The mean nearest-neighbour distance of HgSe (zinc blende) as a function of share of Hg replaced by Zn

At which share of Hg replaced by Zn does the mean nearest-neighbour distance of HgSe (zinc blende) come to 2.465 Å, within 0.005 Å? We answer this with Stillinger-Weber calculations in LAMMPS 22 Jul 2025. Runs are available at 0, 25, 50, 75 and 100 % and at no other setting.

Our first run uses 100 % and returns 2.455 Å.

With the first run at an end setting already too low, the search continues in the one direction left open. It tries 75 % and obtains 2.482 Å.

No available setting meets the tolerance. The neighbouring settings 75 % and 100 % bracket the target of 2.465 Å, yet both miss it. Of the two, 100 % comes closest at 2.455 Å. Linear interpolation places the target at about 91 %.